Question: which biaxial strain in the (0001) plane gives Sn4SeS7 (P3m1) a minimum direct gap of 1.14 eV, within 0.02 eV? It is answered by runs with PBE+D3(BJ) in GPAW 26.7.0. The setting must be one of -1.2, 0, +1.2 and +2.4 %, as no other runs are possible.

At 0 %, the first run gives 1.20 eV. Since the value is too high and a single run gives no direction, a second run follows at +2.4 %, with 0.94 eV. With the target between the results at 0 % and +2.4 %, a setting in between, +1.2 %, gives 1.13 eV. This is within the tolerance, so the search ends here.

The table below collects every run from the steps above, in the order they were carried out.

```
strain (%)  minimum direct gap (eV)
0                              1.20
2.4                            0.94
1.2                            1.13
```